### Tuning the work function of HfP (P6_3/mmc) through the thickness of a film with (11-20) faces

At what thickness of a film with (11-20) faces does the work function of HfP (P6_3/mmc) reach 4.121 eV, within 0.010 eV? Calculations with PBEsol in the unnamed plane-wave code answer the question. The calculations could be run only at 3.6, 5.4, 7.3 and 9.1 Å.

The first run, at 3.6 Å, gives 4.630 eV. Starting at one end of the range gave a value above the target. The search can now only go in one direction. It continues with 7.3 Å. The result there is 4.089 eV.

The target lies between the results at 3.6 Å and 7.3 Å. So the next run is at 5.4 Å, between the two. It gives 4.126 eV. It lies within the tolerance of the target. No further run is needed.